**Selecting from crystals that contain barium by Young's modulus**

Which of 13 crystals that contain barium has a Young's modulus of 269.11 GPa, to within 9.00 GPa? Each candidate is calculated in turn with PBEsol in VASP 6.6.1.

Each candidate's volume per atom is already known from earlier work and is given in the table below.

| candidate | structure | volume per atom (Å³) |
|---|---|---|
| BaNa3LuSe4 | P-43m | 32.567 |
| BaBe2As2 | I4/mmm | 19.151 |
| BaSr2Ti3O9 | P-3m1 | 12.067 |
| BaCaC2O6 | R-3m | 13.870 |
| BaCu2S2 | I4/mmm | 18.293 |
| BaLi2Ta2O7 | I4/mmm | 11.997 |
| BaZrAl2O6 | P4/mmm | 10.458 |
| BaSr2Al3Si3H3 | R3 | 19.073 |
| Ba2HfTiO6 | Fm-3m | 13.346 |
| BaCaTi2O6 | P4/mmm | 11.998 |
| Ba2FeWO6 | Fm-3m | 13.040 |
| Ba2TiPbO6 | Fm-3m | 14.073 |
| Ba2SO | P4/mmm | 26.951 |

Candidates are picked using a trend seen in earlier results for crystals that contain barium, where a larger volume per atom mostly goes with a lower Young's modulus.

First, BaSr2Ti3O9 is calculated: 287.67 GPa. The value is above the target. The next candidate has a larger volume per atom: Ba2HfTiO6, at 13.346 Å³, which gives 272.91 GPa. This is the crystal that matches 269.11 GPa, so the search finishes here.